**Search among films with (10-11) faces for a specified minimum direct gap**

The aim of this search is to identify, among 12 films with (10-11) faces, one whose minimum direct gap equals 2.843 eV to within 0.100 eV. Each candidate was calculated individually with the unnamed plane-wave code at the PBEsol level.

For reference, the values of mean nearest-neighbour distance obtained in earlier calculations are summarised below for all candidates.

```
candidate	crystal structure	film	mean nearest-neighbour distance (Å)
SrTa2O6(10-11)	P-31m	10.4 Å	1.97
Sc2O3(10-11)	P-3m1	10.3 Å	1.97
MgGeO3(10-11)	R-3	12.3 Å	1.87
BaCd2As2(10-11)	P-3m1	6.9 Å	2.72
CaSnO3(10-11)	R-3	18.2 Å	2.08
MgZn2N2(10-11)	P-3m1	12.8 Å	2.06
KSbO3(10-11)	R-3	4.5 Å	2.07
TeS2(10-11)	–	10 Å, S at the surface	2.22
ZnGeO3(10-11)	R-3	4.1 Å	1.89
TiO2(10-11)	P6_222	7.8 Å	1.80
In2O3(10-11)	R-3c	9.1 Å	2.07
Zr2Ge4SO11(10-11)	–	12 Å, S at the surface	1.90
```

Among films with (10-11) faces, a larger mean nearest-neighbour distance has in earlier results mostly gone with a smaller minimum direct gap. The selection of candidates was guided accordingly.

1. The first candidate is MgZn2N2(10-11), for which the minimum direct gap comes out at 0.337 eV.
2. Since the result is too low, a candidate with a smaller mean nearest-neighbour distance was selected, namely TiO2(10-11) (1.80 Å), which gives 3.595 eV.
3. Joining the last two points by a straight line suggests a mean nearest-neighbour distance of roughly 1.86 Å. We therefore calculated MgGeO3(10-11) (1.87 Å), the closest of those left, obtaining 2.491 eV.

The search ended without success. Judging from the values already computed and from the rule by which candidates were chosen, a suitable crystal would have its mean nearest-neighbour distance in the range 1.80 Å to 1.87 Å. No remaining candidate meets this condition. Of those calculated, MgGeO3(10-11) came closest, at 2.491 eV.